Suppose we want the mean nearest-neighbour distance of Al2GaN3 (I-4m2) to be 1.8705 Å, within 0.0009 Å. At which biaxial strain in the (001) plane does this happen? We find out through calculations with LDA, run in SIESTA 5.4.2. Only -3, -2, -1 and 0 % are available as settings for the runs, and any answer must be chosen from among them.

The first run is made at 0 % and gives a value of 1.8885 Å. Since the result so far is too high and since stretching a crystal usually moves its atoms apart, the sensible next step is -2 %. Running it gives 1.8768 Å. A linear estimate from the last two runs points to roughly -3.1 %. The nearest setting we can use is -3 %, which gives 1.8709 Å. This is close enough to 1.8705 Å to count as a match, so no further runs are needed. In total we made three runs.